Controlling the volume per atom of VB2 (P6/mmm) with the biaxial strain in the (0001) plane

To find the biaxial strain in the (0001) plane at which VB2 (P6/mmm) has a volume per atom of 7.760 Å³ (within 0.020 Å³), I ran LAK calculations in VASP 6.6.1. Only -2.4, -1.6, -0.8 and 0 % are available as settings for the runs.

At -0.8 %, the first calculation gives 7.812 Å³. So far the value is too high. The next setting follows from the fact that stretching a crystal usually gives it more volume, which points to -2.4 %. Its result is 7.627 Å³. Linearly, the last two runs point to about -1.25 %. The nearest setting is -1.6 %, and the calculation there gives 7.722 Å³. The target of 7.760 Å³ lies between the results for the neighbouring settings -1.6 % and -0.8 %, but neither is within the tolerance. The closer one is -1.6 %, at 7.722 Å³. A straight line between the two results reaches the target at about -1.26 %.